**A crystal of the required electron affinity among films with (11-20) faces**

The target was an electron affinity of 3.90 eV, with a tolerance of 0.10 eV, and the candidates were 11 films with (11-20) faces. Each run used PBEsol in VASP 6.6.1 and covered a single candidate. The calculations started from structures that had been relaxed with PBE.

The band gap of each candidate was already known from earlier calculations and is listed below.

| candidate | crystal structure | film | band gap (eV) |
|---|---|---|---|
| ZnO(11-20) | wurtzite | 9.9 Å | 1.2 |
| Al4C3(11-20) | R-3m | 6.7 Å | 1.4 |
| CdZnS2(11-20) | R3m | 6.0 Å | 2.0 |
| LaLuO3(11-20) | P3m1 | 7.5 Å | 2.9 |
| CdHgSeS(11-20) | – | 9 Å, S at the surface | 1.1 |
| Si3Ge(11-20) | P3m1 | 11.7 Å, H-capped | 1.1 |
| YScO3(11-20) | P3m1 | 7.1 Å | 3.0 |
| SnC(11-20) | wurtzite | 3.6 Å, H-capped | 3.6 |
| GaInSbAs(11-20) | P3m1 | 6.6 Å | 0.7 |
| PtTeSe(11-20) | P3m1 | 3.9 Å | 0.5 |
| Li2NbBiO6(11-20) | R-3 | 10.5 Å | 0.8 |

The choice was guided by earlier results for films with (11-20) faces: among them, a larger band gap mostly came with a smaller electron affinity.

1. For the first candidate, CdHgSeS(11-20), the calculation gave 4.67 eV.
2. The last value exceeded the target, so CdZnS2(11-20), with its larger band gap of 2.0 eV, was calculated next, giving 4.02 eV.
3. Since the last result was too high, a candidate with a larger band gap was taken. For LaLuO3(11-20) (2.9 eV), 1.34 eV was obtained.

After three runs, the search was stopped. The results gathered and the guiding rule placed the band gap of the wanted crystal between 2.0 eV and 2.9 eV, but no remaining candidate had a value there. Of the crystals computed, CdZnS2(11-20) came closest, with 4.02 eV.